A target density of states near the Fermi level among films with (110) faces that contain titanium

The task is to find which of 16 films with (110) faces that contain titanium has a density of states near the Fermi level of 2.097 states/eV per atom, within 0.040 states/eV per atom. The density of states near the Fermi level is calculated for one candidate at a time with PBE in VASP.

Earlier calculations give the mean nearest-neighbour distance of each candidate, listed below.

| candidate | crystal structure | film | mean nearest-neighbour distance (Å) |
|---|---|---|---|
| Ti2AlGa(110) | P4/mmm | 8.0 Å | 2.77 |
| TiTaNiRu(110) | – | 9 Å, Ni at the surface | 2.55 |
| HfTi2N3(110) | – | 9 Å, Hf at the surface | 2.10 |
| LiTiO2(110) | P4/mmm | 4.2 Å | 1.99 |
| TiCoMo2Si2(110) | – | 8 Å, Ti at the surface | 2.38 |
| TiRu(110) | CsCl type | 8.7 Å | 2.60 |
| TiNbSi4(110) | F222 | 4.2 Å | 2.50 |
| TiCo2Sn(110) | Heusler | 6.5 Å | 2.52 |
| HfTiSi4(110) | F222 | 6.4 Å | 2.49 |
| TiSi(110) | rock salt | 5.4 Å | 2.50 |
| HfTi2CN2(110) | I4/mmm | 8.9 Å | 2.09 |
| TiGaCo2(110) | – | 8 Å, Ga at the surface | 2.47 |
| Hf2TiC3(110) | – | 10 Å, Ti at the surface | 2.18 |
| Ti3Co2Mo(110) | Fmm2 | 8.6 Å | 2.43 |
| HfTi3(110) | Pmmm | 7.3 Å | 2.82 |
| TiCo2Pt(110) | – | 8 Å, Pt at the surface | 2.52 |

Earlier results for films with (110) faces that contain titanium show that those with a larger mean nearest-neighbour distance mostly have a higher density of states near the Fermi level. The search uses this to choose the next candidate.

Calculation of Hf2TiC3(110) comes first and gives 0.321 states/eV per atom. The result is too low, so the next candidate has a larger mean nearest-neighbour distance: HfTi3(110), with 2.82 Å. It gives 2.076 states/eV per atom. This crystal is the one that was looked for, and the search ends after two runs.